**Matching a target formation energy within a set of crystals of space group P-3m1 that contain carbon**

Search among 10 crystals of space group P-3m1 that contain carbon for a formation energy of 0.523 eV/atom, within 0.050 eV/atom. Method: rev-vdW-DF2 in CP2K, one candidate per run.

Candidates and their known mean atomic mass:

```
candidate,mean atomic mass (u)
AgAuB2C2,58.41
Ti3Al2W3C4,66.43
Ta2NbC3,81.81
Hf3Ti3Al2C4,65.09
GeSiC2,31.18
LiAuB2C2,41.59
Nb3C2,60.55
HfTa2C3,96.07
Zr2HfC3,66.16
Ta3C2,113.37
```

The choice relies on earlier results for crystals of space group P-3m1 that contain carbon: where the mean atomic mass is higher, the formation energy is mostly lower.

HfTa2C3 is calculated first: −0.933 eV/atom. The value is too low. GeSiC2, with a lower mean atomic mass of 31.18 u, comes next and gives 0.526 eV/atom. This crystal satisfies the search for 0.523 eV/atom. Total: two runs.